# Share of Pb replaced by Sn as a control parameter for the Young's modulus of PbO (P4/nmm)

Calculations at the PBE+D3(BJ) level with the unnamed plane-wave code were used to find the share of Pb replaced by Sn for which the Young's modulus of PbO (P4/nmm) equals 38.3 GPa to within 2.0 GPa. The available settings are restricted to 0, 25, 50, 75 and 100 %.

At 50 %, a value of 52.3 GPa was obtained.

The first result is above the target, so a second point at 100 % was calculated to find the direction of change. A value of 64.0 GPa was obtained.

As the last step had been taken in the wrong direction, the setting was changed to 0 % on the opposite side, where 31.0 GPa was obtained.

From a straight line through the two most recent points, the target is expected at about 22 %. The run at 25 %, the nearest available setting, yielded 38.6 GPa.

The condition is fulfilled at 25 %, where 38.6 GPa was found. In total, four runs were required.